Using LDA in SIESTA 5.4.2, runs at several settings of the pressure are made until the volume per atom of Mg3CO (Cmme) lies within 0.090 Å³ of 13.060 Å³. The available settings are limited to 0, 4, 8 and 16 GPa.

The search begins at 16 GPa, with a result of 11.780 Å³. It is known that pressure lowers the volume per atom. With the value so far too low, the search moves to 4 GPa, which yields 13.036 Å³. The target value 13.060 Å³ is reached within the tolerance, which ends the search.